This section determines, by r2SCAN calculations in VASP 6.6.1, the biaxial strain in the (100) plane that brings the volume per atom of TiMo7 (Cmmm) to 15.54 Å³ within 0.03 Å³. Runs can be performed at -3, -2, -1 and 0 %, and at no other setting.

Starting at −2 %, the result is 15.33 Å³. Present result: too low. Relevant relation: stretching a crystal usually gives it more volume. Next setting: 0 %. Result at 0 %: 15.73 Å³. A straight line through the two most recent runs puts the target at roughly −1.0 %. The next run uses −1 %, the closest possible setting, and yields 15.53 Å³. The deviation from 15.54 Å³ is within the tolerance. The search is complete after three runs.